This search determined the biaxial strain in the (0001) plane at which the strain normal to the plane of ScAlIn2N4 (R3m) equalled -0.592 % within 0.060 %, using SevenNet-0 in SevenNet. Only the settings -1, -0.5, +0.5 and +1 % were open to calculation.

At -1 %, the starting point, the result was 0.618 %. The result up to this point was too high. Because a crystal that is stretched in a plane usually gets thinner across it, the setting was changed to -0.5 %. This gave 0.314 %.

From the last two runs, a linear estimate placed the target at roughly +0.99 %. The nearest setting available was +1 %, which gave -0.633 %. This was within the tolerance, and the search ended.